**The biaxial strain in the (110) plane at which AlAs (zinc blende) attains a given band gap**

Calculations with WC in PySCF 2.15.1 serve to find the biaxial strain in the (110) plane at which the band gap of AlAs (zinc blende) equals 1.32 eV within 0.02 eV. Before these calculations, the structures were relaxed with PBEsol. No settings other than -2.4, -1.6, -0.8 and 0 % were accessible to the calculations.

The first run, at −2.4 %, gives 0.93 eV. The value from the first run, made at an extreme setting, lies below the target. With the search thus confined to one side, −1.6 % follows and gives 1.09 eV. A linear estimate from the last two runs puts the target near −0.45 %. The closest setting available is −0.8 %, which gives 1.22 eV. Drawn through the last two runs, a straight line meets the target at about −0.18 %. The next run is at 0 %, the nearest setting, and gives 1.32 eV. This lies within the tolerance, and the search ends after four runs.

In order of execution, the runs are as follows.

| strain (%) | band gap (eV) |
|---|---|
| −2.4 | 0.93 |
| −1.6 | 1.09 |
| −0.8 | 1.22 |
| 0 | 1.32 |